**Finding the biaxial strain in the (001) plane that gives MnAl (CsCl type) a chosen Fermi velocity**

We want to find the biaxial strain in the (001) plane at which MnAl (CsCl type) has a Fermi velocity of 2.91 ×10⁵ m/s, give or take 0.01 ×10⁵ m/s. To find it, we run LDA calculations in GPAW 26.7.0. The available settings are limited to 0, +0.8, +1.6 and +2.4 %.

At 0 %, the first calculation yields 2.77 ×10⁵ m/s.

The first run already used a setting at one end of the range, and its result came out too low. That leaves only the settings on one side, so the next run uses +0.8 %, which gives 2.80 ×10⁵ m/s.

The change helped but fell short, so we continue in the same direction to +1.6 %, which yields 2.91 ×10⁵ m/s.

The result is close enough to the target, so we are done after three runs.